**How to pick, from crystals of space group C2/m, a crystal with a given effective hole mass**

Suppose we need a crystal with an effective hole mass of 0.577 mₑ, within 0.040 mₑ, and we have 9 crystals of space group C2/m to choose from. The effective hole mass is calculated with LDA in Quantum ESPRESSO, one candidate at a time. Before these calculations, the crystal structures had already been relaxed with a different method, PBEsol. We can draw on earlier calculations here, since they give the band gap of every candidate. The table that follows summarizes them.

| candidate | band gap (eV) |
|---|---|
| Li3AlGa2O6 | 4.485 |
| YSc2Al3N6 | 0.857 |
| Ca6As2PI3 | 1.371 |
| Li3Al2GaO6 | 5.196 |
| Pb5Te4S | 0.450 |
| Sc2AlN3 | 0.303 |
| Ca6AsP2I3 | 1.407 |
| NaIn2AgS4 | 0.724 |
| Ba2LaNbO6 | 3.092 |

Earlier work on crystals of space group C2/m shows a trend that helps here, since a larger band gap tends to come with a larger effective hole mass. Following this trend, we can pick the next candidate more sensibly.

Our first choice is Pb5Te4S. Its effective hole mass turns out to be 0.104 mₑ. The result is too low. Following our rule, we turn to Ca6AsP2I3, which has a larger band gap of 1.407 eV, and obtain 0.601 mₑ. This crystal therefore meets the target of 0.577 mₑ within the tolerance, and the search stops after two runs.